Finding the strain along [11-20] under uniaxial stress that gives Os (hcp) a chosen Fermi velocity

At which strain along [11-20] under uniaxial stress does the Fermi velocity of Os (hcp) reach 7.996 ×10⁵ m/s, within 0.008 ×10⁵ m/s? Calculations with PBEsol in VASP answer this. Calculations are available only at the following settings: -2, -1, 0, +1 and +2 %.

Our starting point is 0 %, which gives 7.955 ×10⁵ m/s.

The result is too low, but one run says nothing about the direction. A second run at -1 % gives 7.991 ×10⁵ m/s. The search therefore ends after two runs, since the result is within the tolerance.